The minimum direct gap of Al2Ga2SnO8 (C2/m) is to be brought to 4.422 eV, within 0.010 eV. The required strain along [001] under uniaxial stress is found by runs with mBJ, done in VASP 6.6.1. Before these calculations, the structures had been relaxed with PBE. Runs are possible only at 0, +1, +2 and +3 %.

A first run at +1 % gives 4.463 eV. Too high a value is obtained. One run does not show the direction. A second run is therefore made at +2 %, with 4.397 eV. Between +1 % and +2 %, no further settings are available. The target of 4.422 eV falls between their results, but neither is within the tolerance. The closer value, 4.397 eV, is given by +2 %. By a straight line between the two results, the target would be reached at about +1.6 %.